# Locating a crystal with a set change in volume per atom among lutetium-doped crystals

Among 13 lutetium-doped crystals, a change in volume per atom of 0.94 %, within 0.10 %, is sought. Each candidate is calculated in turn with PBEsol in the unnamed plane-wave code.

The distance to the site's neighbours of each candidate, known from earlier calculations, is listed below.

| candidate | crystal structure | defect | mean distance to neighbours (Å) |
|---|---|---|---|
| ZrSiO4 | I4_1/amd | Lu-doped, cell of 48 atoms | 2.274 |
| RbLaS2 | R-3m | Lu-doped, cell of 28 atoms | 2.727 |
| YB4 | P4/mbm | Lu-doped, cell of 40 atoms | 2.788 |
| BaTiO3 | R3m | Lu-doped, cell of 35 atoms | 2.162 |
| Ca3NbO4 | Pm-3m | Lu-doped, cell of 32 atoms | 2.251 |
| ZrSO | P4/nmm | Lu-doped, cell of 24 atoms | 2.242 |
| ThPt2 | cubic Laves | Lu-doped, cell of 24 atoms | 3.214 |
| ZnSnP2 | I-42d | Lu-doped, cell of 40 atoms | 2.615 |
| BaLa2MnS5 | I4/mcm | Lu-doped, cell of 36 atoms | 2.876 |
| Pt | fcc | Lu-doped, cell of 36 atoms | 2.792 |
| LaInPd2 | P6_3/mmc | Lu-doped, cell of 32 atoms | 2.997 |
| YC2 | I4/mmm | Lu-doped, cell of 24 atoms | 2.561 |
| SrCl2 | fluorite | Lu-doped, cell of 48 atoms | 2.826 |

For lutetium-doped crystals, earlier results link a larger distance to the site's neighbours to a smaller change in volume per atom in most cases. The choice follows this rule.

The search starts with Lu-doped YC2, which gives -1.05 %. The result lies below the target, so Lu-doped BaTiO3 is tried next, as its distance to the site's neighbours is smaller (2.162 Å). It gives 3.00 %. Following a linear estimate, the target should lie at a distance to the site's neighbours of about 2.365 Å. No remaining crystal is closer to this than Lu-doped ZrSiO4, at 2.274 Å. Its result is 1.04 %. This is within the tolerance, and the search stops at this crystal after three runs.